Progress on adjusting strain along [0001] under uniaxial stress to bring the density of Co3Ge2S2 (R-3m) to a target value

The question for Co3Ge2S2 (R-3m) is at which strain along [0001] under uniaxial stress its density reaches 6.514 g/cm³, within 0.008 g/cm³. We answer it with PET-OMat-S calculations in UPET. We can run the calculation at -2.4, -1.2, 0, +1.2 and +2.4 %, but not at settings between these values.

At 0 %, the starting point, the result is 6.568 g/cm³. Our current value was too high. Physics helps here: stretching a crystal usually lowers its density. That fixes the side of the next setting, +1.2 %, and the run there gave 6.530 g/cm³. Since the last step did not go far enough, the next setting is +2.4 %, further in the same direction, with a result of 6.489 g/cm³. The target of 6.514 g/cm³ lies between the results for +1.2 % and +2.4 %, which are neighbouring settings, but neither result falls within the tolerance. The closest is +1.2 %, at 6.530 g/cm³. A straight line between the two results reaches the target at about +1.7 %.